# Finding the strain along [1-100] under uniaxial stress at which Co2AgPd (P-6m2) reaches a target transverse strain

We look for the strain along [1-100] under uniaxial stress that brings the transverse strain of Co2AgPd (P-6m2) to 0.29 % (tolerance 0.05 %), using PBE in VASP 6.6.1. Runs are possible only at -1.6, -0.8, +0.8 and +1.6 %.

A run at +0.8 % opens the search with -0.25 %. Because a crystal that is stretched in one direction usually shrinks across it, a value that is too low calls for a step toward -1.6 %. That run yields 0.52 %.

A straight line through the last two runs reaches the target near -0.88 %. The nearest available setting is -0.8 %, which gives 0.26 %. That is within the tolerance. The search ends after three runs.